Aim of this experiment: find the shear strain between [110] and [001] that brings the mean nearest-neighbour distance of SiGe (zinc blende) to 2.3890 Å (tolerance 0.0009 Å). Method: PBEsol, as implemented in GPAW 26.7.0. For this question, only the settings 0, +1.12, +2.25 and +3.38 % are open to us in the runs.

The starting point is 0 %, with a result of 2.4064 Å. The first run used a setting at one end of the available range, and its result came out too high. Only settings on one side are left to try, so the next run uses +2.25 %. It gives 2.3947 Å. The last two runs, joined by a straight line, point to roughly +3.3 %. At +3.38 %, the nearest setting available, the result is 2.3890 Å. That is close enough to the target, and no further run is needed.

Below, the runs described in this section are listed in the order in which they were done.

| strain (%) | mean nearest-neighbour distance (Å) |
|---|---|
| 0 | 2.4064 |
| 2.25 | 2.3947 |
| 3.38 | 2.3890 |